A sequence of runs with PET-MAD-S 1.6 in UPET is carried out to identify the biaxial strain in the (001) plane at which the volume per atom of Mg2GeO4 (I-42d) equals 12.25 Å³ within 0.03 Å³. The settings considered here are restricted to -3, -1.5, 0, +1.5 and +3 %.

Starting at 0 %, the calculation gives 12.10 Å³. It is known that stretching a crystal usually gives it more volume. With the current value too low, the calculation was therefore repeated at +1.5 %, which yielded 12.26 Å³.

The target is thus reached within the tolerance, and the search was completed after two runs. By interpolation between the runs, the target of exactly 12.25 Å³ is placed at about +1.41 %.